The task here is to find the biaxial strain in the (0001) plane that brings the density of Ti3O (P312) to 4.941 g/cm³, with a tolerance of 0.010 g/cm³. The answer comes from calculations with PBEsol using Quantum ESPRESSO. Calculations are available only at the following settings: -2, -1, 0, +1 and +2 %.

At 0 %, the first calculation gives 5.014 g/cm³. The value so far is too high. Since stretching a crystal usually lowers its density, the next setting should lie on the side this indicates, so we try +2 %. It gives 4.873 g/cm³. From a straight line through the two most recent results, the target lies at about +1.0 %. So the next run is at +1 %, the nearest available setting. It gives 4.943 g/cm³. That is close enough to 4.941 g/cm³, and the search stops after three runs.